One at a time, candidates from 12 crystals of two elements are calculated with r2SCAN+D3(BJ) in the unnamed code, until one shows a maximum zone-centre phonon frequency without LO shift of 766 cm⁻¹ within 20 cm⁻¹.

For each candidate, the mean nearest-neighbour distance is already known from earlier calculations:

```
candidate          mean nearest-neighbour distance (Å)
Mg3P2 (Pn-3m)                                    2.579
SrO (P6_3/mmc)                                   2.456
InN (wurtzite)                                   2.155
SeO2 (Aea2)                                      1.624
SiO2 (C222_1)                                    1.606
CdS (P6_3mc)                                     2.532
AlAs (wurtzite)                                  2.445
TiO2 (R3m)                                       1.992
SnO2 (Pbcn)                                      2.030
GaP (zinc blende)                                2.350
MoS2 (P6_3/mmc)                                  2.400
WO2 (R3m)                                        2.033
```

Among crystals of two elements, a larger mean nearest-neighbour distance has mostly gone with a lower maximum zone-centre phonon frequency without LO shift in earlier results, and the search uses this as a guide.

1. Starting with InN, the maximum zone-centre phonon frequency without LO shift comes out at 581 cm⁻¹.
2. Since the value is too low, the search turns to a smaller mean nearest-neighbour distance, choosing SnO2 (2.030 Å). It gives 752 cm⁻¹.

Since the value is within the tolerance, this crystal is the answer, and no further crystals need to be checked.